The task is to pick, from 17 crystals of two elements, a crystal with a volume per atom of 16.0 Å³ within 0.7 Å³. We calculate the volume per atom with vdW-DF2 in SIESTA, one candidate at a time. Below we list the mean atomic mass of all candidates, which is already known.

| candidate | structure | mean atomic mass (u) |
|---|---|---|
| Li3Cd | Fm-3m | 33 |
| Si3N4 | P6_3/m | 20 |
| ZnO | P4/nmm | 41 |
| Li3Zn | Fm-3m | 22 |
| Al2O3 | C2/m | 20 |
| Li3Ag | Fm-3m | 32 |
| CsCl | rock salt | 84 |
| ScF3 | ReO3 type | 25 |
| SiO2 | P6_222 | 20 |
| Li3Au | Fm-3m | 54 |
| CsF | rock salt | 76 |
| NiO2 | P6_3/mmc | 30 |
| AuO2 | Fd-3m | 76 |
| Mg2Si | antifluorite | 26 |
| Ta2O5 | I4/mmm | 63 |
| InF3 | ReO3 type | 43 |
| YP | rock salt | 60 |

Earlier results help here. Among crystals of two elements, those whose mean atomic mass is higher mostly have a volume per atom that is larger, and this guides the choice.

We begin with YP, which gives 24.2 Å³. Since the result is too high, we move to Li3Cd, whose mean atomic mass of 33 u is lower. Its result is 18.0 Å³. The last two results, taken along a straight line, point to a mean atomic mass of about 24 u. Among those left, ScF3 with 25 u is nearest, and it gives 17.3 Å³. The value lies above the target, so the next candidate should have a lower mean atomic mass. We choose Li3Zn (22 u) and obtain 15.9 Å³. This crystal is the one we were looking for, found after four runs.